For B2AsN (P-4m2), find the biaxial strain in the (001) plane that gives a volume per atom of 9.62 Å³, to within 0.01 Å³. You compute each setting with r2SCAN+D3(BJ)-ATM in the unnamed code. For this task, you pick your runs from 0, +0.5, +1 and +1.5 % and from nothing else.

The search begins at 0 %, which gives 9.47 Å³. The current value is too low. From physics we know that stretching a crystal usually gives it more volume, so +1 % is the sensible next choice. It yields 9.62 Å³. At +1 % the result, 9.62 Å³, lies within the tolerance. This takes two runs in total.